The question is which of 10 crystals that contain antimony has an elastic constant C12 of 77.9 GPa, within 6.0 GPa. I calculate the elastic constant C12 for one candidate at a time with PET-OMat-S in UPET.

For each candidate the volume per atom is available from earlier calculations and is listed here.

```
candidate     structure  volume per atom (Å³)
Ga2B3SbN6          P3m1                   9.4
Sn6SbAs3           R-3m                  32.7
AgSb3        Cu3Au type                  25.6
KSbSO2             P4mm                  19.5
Hf2AgSb3          P-4m2                  23.0
Ti6GaSb           P-6m2                  17.1
GaIn4Sb3As2         R3m                  32.7
Mn2InNi4Sb         R-3m                  13.8
Ga4InSb3As2         R3m                  28.7
Ga3InBSb5           R3m                  28.8
```

For crystals that contain antimony, earlier results show the volume per atom and the elastic constant C12 mostly moving in opposite directions: a larger volume per atom, a lower elastic constant C12. I choose the candidates with this in mind. For the first candidate, Ti6GaSb, the result is 289.9 GPa. The last value is too high. I continue with Sn6SbAs3, whose volume per atom of 32.7 Å³ is larger, and get 34.9 GPa. Linear estimate from the last two results: the target at a volume per atom near 30.1 Å³. The closest remaining candidate is Ga3InBSb5, with 28.8 Å³, and it yields 30.1 GPa. For Ga3InBSb5, the value went the wrong way, contrary to the rule of thumb, so the volume per atom does not decide everything. I go on. Since the result falls short of the target, I choose Hf2AgSb3, with a smaller volume per atom of 23.0 Å³. It yields 79.7 GPa. The result is close enough to 77.9 GPa, so this crystal is my answer.